The goal is the pressure at which BeS (zinc blende) has a density of 2.55 g/cm³, to within 0.01 g/cm³. Runs use PET-OMAD-S in UPET. Runs are only possible at the settings 0, 3, 6, 9 and 12 GPa.

At 0 GPa, the calculation gives 2.41 g/cm³.

The current result is too low, and pressure raises the density. The search therefore moves to 6 GPa and obtains 2.55 g/cm³.

That is close enough to the target of 2.55 g/cm³, and no further runs are needed.